The search seeks, among 16 single layers, one with an electron affinity of 3.078 eV to within 0.100 eV, calculating each candidate in turn with r2SCAN in the unnamed plane-wave code. From earlier calculations, the candidates have the following band gaps.

```
candidate    band gap (eV)
NiBr2                1.850
AlCl3                6.309
PtSnSe2S2            0.979
MoTe4Br              1.273
MgHgBr4              2.497
WO2                  1.514
Hf2SeS3              1.323
ZrTi2Se6             0.183
MnPS3                0.930
PbBr2                3.175
Ga3AlN4              2.996
WSe2                 1.645
Bi2Sb2Te3S3          0.879
Sc2SnTe4             0.820
SiS2                 3.831
BiSbTeS2             1.414
```

Candidates are selected according to a trend among single layers: earlier results show that a larger band gap mostly goes with a smaller electron affinity.

Calculation begins with ZrTi2Se6, whose electron affinity is 5.377 eV. The value is too high. SiS2 is calculated next, because its band gap of 3.831 eV is larger. The result is 3.031 eV. It is thus the crystal sought, found after two runs.